The aim is the biaxial strain in the (001) plane at which the density of C (diamond) comes to 3.39 g/cm³, within 0.02 g/cm³. The runs use revPBE in ABINIT 10.8.3. Calculations are available only at -3, -1.5, 0, +1.5 and +3 %.

The first run, at 0 %, gives 3.47 g/cm³. The current value is too high, and stretching a crystal usually lowers its density. This points to +3 % as the next setting. It gives 3.29 g/cm³. A straight line through the two latest results meets the target near +1.3 %, so the next run uses +1.5 % and gives 3.38 g/cm³. This is within the tolerance, so the search ends.

The complete list of runs, in the sequence they were carried out, is given here.

```
strain (%),density (g/cm³)
0,3.47
3,3.29
1.5,3.38
```